The question was at which strain along [0001] under uniaxial stress the Fermi velocity of SrGaCu2 (R-3m) comes to 6.315 ×10⁵ m/s, within 0.007 ×10⁵ m/s. We answered it with PBE calculations in CP2K. The calculations used structures that had previously been relaxed with r2SCAN. No setting other than -1, -0.5, 0, +0.5 and +1 % is accessible to the calculations.

A first calculation at +1 % yielded 6.351 ×10⁵ m/s.
Starting at the limit of the range, the first run gave too high a value. The remaining settings all lie on one side of it. Of these, +0.5 % comes next. Its run gives 6.315 ×10⁵ m/s.
This meets the tolerance. In total, the search required two runs.